### Pressure and the mean nearest-neighbour distance of MgCoAu (Amm2)

For MgCoAu (Amm2), the pressure is sought at which the mean nearest-neighbour distance equals 2.5923 Å, with a tolerance of 0.0020 Å. The values are obtained from calculations with PBE in the unnamed code. The set of permitted settings comprises 0, 2.5, 5 and 10 GPa and nothing beyond these.

A first calculation is carried out at 10 GPa and returns 2.5616 Å. It is known that pressure usually brings the atoms closer together. As the value at this stage is too low, the search proceeds to 5 GPa, which gives 2.5818 Å. A straight line through the last two runs reaches the target at about 2.4 GPa. The nearest available setting is 2.5 GPa, which gives 2.5929 Å. This value lies within the tolerance, and the search concludes.

The table that follows lists each run in the order in which it was made.

```
pressure (GPa)  mean nearest-neighbour distance (Å)
10                                           2.5616
5                                            2.5818
2.5                                          2.5929
```